This section looks for the biaxial strain in the (0001) plane that brings the volume per atom of YOs2 (P6_3/mmc) to 17.67 Å³ within 0.02 Å³. Each run is a PBEsol calculation in VASP 6.6.1. The available settings are 0, +1.2, +2.4 and +3.6 %. Nothing in between can be computed.

The first run, at 0 %, gives 17.53 Å³. A value that is too low has to be corrected, and because stretching a crystal usually gives it more volume, the correction means going to +2.4 %. That run gives 17.80 Å³. From the last two runs, a linear estimate puts the target at roughly +1.2 %. We run at +1.2 %, as close as we can get, and obtain 17.67 Å³. This is within the tolerance of the target, so the search stops here.

The table below lists every run described above, in the order in which it was made.

| strain (%) | volume per atom (Å³) |
|---|---|
| 0 | 17.53 |
| 2.4 | 17.80 |
| 1.2 | 17.67 |